This section determines the biaxial strain in the (0001) plane at which NaRhO2 (R-3m) attains a mean nearest-neighbour distance of 2.160 Å, with a tolerance of 0.001 Å. All runs use PET-OMat-S in UPET 0.3.1. The settings open to calculation are -0.75, 0, +0.75 and +1.5 %.

We begin at 0 %. The result is 2.165 Å. The current value is too high. Since stretching a crystal usually moves its atoms apart, the setting should move accordingly. The next run uses -0.75 %. Its value is 2.159 Å. This value is close enough to the target of 2.160 Å. No further run is needed. The exact target of 2.160 Å would lie at roughly -0.625 %, by interpolation between the runs.